For BaS (rock salt), which share of S replaced by Te brings the volume per atom to 31.715 Å³, within 0.500 Å³? Each trial is a PBEsol calculation in VASP. The available settings are 0, 25, 50, 75 and 100 %. There are no runs at any other setting.

The first calculation, at 100 %, yields 41.837 Å³. We started at one end of the settings and landed too high. So the search continues on the only side left, with 50 %, giving 37.158 Å³. Right direction, too short a step. So we go on to 25 %, which gives 34.535 Å³. The last step helped but fell short, so 0 % next. It gives 31.726 Å³. That is close enough to 31.715 Å³, within the tolerance, so the search ends after four runs.